Searching among crystals of space group R-3m that contain hydrogen for a given density

Which of 12 crystals of space group R-3m that contain hydrogen has a density of 5.060 g/cm³, within 0.200 g/cm³? To find out, the density is calculated with PET-OMAD-S in UPET for one candidate at a time. As a guide, the known mean atomic mass of each candidate is collected in the table that follows.

| candidate | mean atomic mass (u) |
|---|---|
| Ba2HN | 72.4 |
| Sr2HN | 47.6 |
| K2HCl | 28.7 |
| MgZrH6 | 15.2 |
| AgHF2 | 36.7 |
| LiHF2 | 11.5 |
| ZrZnH6 | 20.3 |
| ZrCdH6 | 26.2 |
| NaHF2 | 15.5 |
| BaHfH6 | 40.2 |
| Ca2HN | 23.8 |
| Pb2HN | 107.4 |

For crystals of space group R-3m that contain hydrogen, earlier results link a higher mean atomic mass to a higher density in most cases. The choice of the next candidate follows this rule.

The first candidate is MgZrH6, whose density comes out at 3.736 g/cm³. With the last value too low, K2HCl is taken next, as its mean atomic mass (28.7 u) is higher. The calculation yields 1.791 g/cm³. The result for K2HCl moved away from the target, against the rule of thumb, so the mean atomic mass is evidently not all that counts. The search therefore continues. With the last value too low, Sr2HN is taken next, as its mean atomic mass (47.6 u) is higher. The calculation yields 4.130 g/cm³. This is too low, so a crystal with a higher mean atomic mass comes next: Ba2HN, with 72.4 u. It gives 5.188 g/cm³. That matches the target of 5.060 g/cm³ within the tolerance, so this is the crystal that was looked for.